The density is to be 3.4 g/cm³, within 0.3 g/cm³, for one of 14 crystals of two elements. Candidates are calculated singly with PBE, using VASP.

Known values of mean atomic mass for the candidates:

```
candidate    structure  mean atomic mass (u)
SrPb2      cubic Laves                   167
Ba2Br             R-3m                   118
ScH2            I4_122                    16
Al5As               C2                    35
Zr5N             F-43m                    78
AgO2              Pa-3                    47
AlH2              Pnnn                    10
Mg3Se4          P6/mmm                    56
Ca2O       cubic Laves                    32
Sr3O            P4/mmm                    70
Ti4W            I4/mmm                    75
Al2H             P-6m2                    18
Na2P            I4/mmm                    26
LiBe4            P-6m2                     9
```

For crystals of two elements, earlier results show the density is mostly higher where the mean atomic mass is higher. That points the way. First, AgO2: 6.0 g/cm³. Since the value exceeds the target, we choose a lower mean atomic mass: LiBe4 (9 u), which gives 1.0 g/cm³. A straight line through the last two results puts the target at a mean atomic mass of about 27 u. Of those left, Na2P is nearest (26 u) and gives 2.0 g/cm³. Since the value falls short of the target, we choose a higher mean atomic mass: Al5As (35 u), which gives 3.4 g/cm³. That is close enough to the target, so this crystal is the answer.